### Which share of Pt replaced by Pd gives Pt2SiGe (Pmc2_1) the desired lattice parameter b

We ask at which share of Pt replaced by Pd the lattice parameter b of Pt2SiGe (Pmc2_1) reaches 6.2040 Å, within 0.0090 Å. PBE calculations in CP2K answer this. Calculations are available only at 0, 25, 50, 75 and 100 %.

Run one uses 25 % and gives 6.1315 Å. This falls short of the target. A single run gives no direction. At 0 %, the result is 6.1007 Å. A linear estimate from the last two runs gives about 84 %. We run at 75 %, the closest setting, and obtain 6.2066 Å. This is within the tolerance of the target, so the search stops.

All runs described above are listed below in order.

| share replaced (%) | b (Å) |
|---|---|
| 25 | 6.1315 |
| 0 | 6.1007 |
| 75 | 6.2066 |